# Screening crystals that contain magnesium for a target volume per atom

To find which of 15 crystals that contain magnesium came to a volume per atom of 25.9 Å³, within 1.0 Å³, candidates were calculated singly in MACE with MACE-MPA-0. Below, the already known mean atomic mass is listed for every candidate.

```
candidate     structure  mean atomic mass (u)
CaMgZnN2           P2/c                  31.6
MgSnSeC            Amm2                  58.5
Mg2Zn2TeSe2S       Fmm2                  62.1
Mg2Zn5O7            R3m                  34.8
BaMgBiCl         P4/nmm                 101.5
Mg3Zn2HgO6           Cm                  41.7
Mg6InAg          P4/mmm                  46.1
MgCu2Si        P6_3/mmc                  44.9
Mg3ScAlO6           R3m                  21.9
Mg2Sn2SeS3           Pm                  57.6
Mg4Zn3O7            R3m                  29.0
MgHfCu2S4         P-3m1                  57.3
MgTiCo6C2        P4/mmm                  45.0
Mg2SiSn2O8         C2/m                  34.0
MgCd3HgTe5         Imm2                 120.0
```

Among crystals that contain magnesium, a higher mean atomic mass had mostly gone with a larger volume per atom in earlier results. The choice was guided by this.

First, MgSnSeC was taken, giving a volume per atom of 20.9 Å³. To raise the value, Mg2Zn2TeSe2S was calculated next, its mean atomic mass being 62.1 u and thus higher. The result was 26.0 Å³. With this result the crystal sought was found, and no further candidates were calculated.